# Share of Al replaced by Ga required for a chosen band gap in LiAlO2 (P3m1)

The aim is to find the share of Al replaced by Ga at which LiAlO2 (P3m1) has a band gap of 1.07 eV to within 0.07 eV, using PBE+D4 in CP2K. We can carry out calculations at 0, 33.3, 66.7 and 100 %, and at no other settings.

At 0 % the result is 2.11 eV.

Starting from an extreme setting gave a value above the target. That leaves only the settings on one side, and 66.7 % comes next, at 1.04 eV.

That falls within the tolerance, which ends the search after two runs.